Matching a target minimum direct gap within a set of crystals that contain nitrogen

Using r2SCAN in VASP 6.6.1, we look for a crystal with a minimum direct gap of 1.73 eV, within 0.10 eV, among 12 crystals that contain nitrogen. The candidates are calculated one by one. Before these calculations, all structures were relaxed with PBEsol.

The following table gives the known mean atomic mass for each candidate.

<table>
<tr><th>candidate</th><th>structure</th><th>mean atomic mass (u)</th></tr>
<tr><td>AlB2N3</td><td>Cm</td><td>15</td></tr>
<tr><td>B4As2PN</td><td>P-42m</td><td>30</td></tr>
<tr><td>YAlInN3</td><td>P2_1</td><td>45</td></tr>
<tr><td>GaIn3N4</td><td>P-4m2</td><td>59</td></tr>
<tr><td>Si3C3N8</td><td>P-6</td><td>17</td></tr>
<tr><td>Hf2SN2</td><td>Immm</td><td>83</td></tr>
<tr><td>Sn2SN2</td><td>Immm</td><td>59</td></tr>
<tr><td>ScAlN2</td><td>R3m</td><td>25</td></tr>
<tr><td>YSc2GaN4</td><td>Imm2</td><td>38</td></tr>
<tr><td>ScGaAsN</td><td>P3m1</td><td>51</td></tr>
<tr><td>Ge3P2N2</td><td>P2_1/m</td><td>44</td></tr>
<tr><td>AlGaIn2N4</td><td>P3m1</td><td>48</td></tr>
</table>

For crystals that contain nitrogen, a higher mean atomic mass mostly goes with a smaller minimum direct gap, according to earlier results. This helps us decide which candidate to try.

1. We start with YAlInN3. Its minimum direct gap is 2.68 eV.
2. Since we are above the target, we move to a higher mean atomic mass and try GaIn3N4, with a mean atomic mass of 59 u. This gives 0.22 eV.
3. A straight line through the last two results puts the target at a mean atomic mass of about 50 u. Of the remaining candidates, ScGaAsN (51 u) comes nearest, and it gives 1.70 eV.

That is close enough: ScGaAsN gives 1.70 eV. The search is finished after three runs.